The in-plane stress of InAlN2 (P3m1) should come to −3.04 GPa, within 0.30 GPa. Calculations in SIESTA 5.4.2 with revPBE show at which biaxial strain in the (0001) plane this happens. Runs are possible only at -1, -0.5, +0.5 and +1 %.

We start at +0.5 % and get 1.38 GPa. With the value too high, the search turns to −1 %, because more stretching needs more tensile stress. The run gives −2.89 GPa. This lies within the tolerance, so the search ends after two runs.